The question for AlGaPN (P3m1) is at which strain along [0001] under uniaxial stress its volume per atom reaches 15.12 Å³, within 0.01 Å³. We are answering it with PBEsol calculations in Quantum ESPRESSO. Only 0, +1, +2 and +3 % are open to us as settings for the runs.

At 0 %, the starting point, the result is 15.04 Å³.

Our current value is too low, and stretching a crystal usually gives it more volume. That tells us which side to search, so the next setting was +1 %, giving 15.12 Å³. That result falls inside the tolerance, which completes the search.